## Selection by refractive index among crystals that contain copper

The search concerns which of 10 crystals that contain copper has a refractive index of 2.89 to within 0.02. Candidates are evaluated one by one using EV93 in VASP. Prior to these calculations, all structures were relaxed with r2SCAN.

For each candidate, the band gap obtained in earlier calculations is summarised in the table below.

```
candidate    structure  band gap (eV)
AlGaCu2S4          I-4           1.70
CuAgBi2O4        P-6m2           0.80
MgZnAlCuTe4        I-4           1.78
Sc2CuAgO4        P-6m2           1.94
Sr2Cu2SeSF2       P4mm           1.89
CuBC4N4          P-43m           3.24
Mg2AlCuTe4       I-42m           1.87
Al2CuAgO4        P-6m2           1.13
LaCuO2        P6_3/mmc           2.68
Zn2AlCuTe4       I-42m           1.58
```

Candidates are selected on the basis that, for crystals that contain copper, earlier results mostly link a larger band gap with a lower refractive index.

Calculation of the first candidate, MgZnAlCuTe4, gives 2.73. The value falls short of the target, so a candidate with a smaller band gap is chosen. For Zn2AlCuTe4 (1.58 eV), 2.90 is obtained. This result is within the tolerance, so this crystal was identified as the one sought.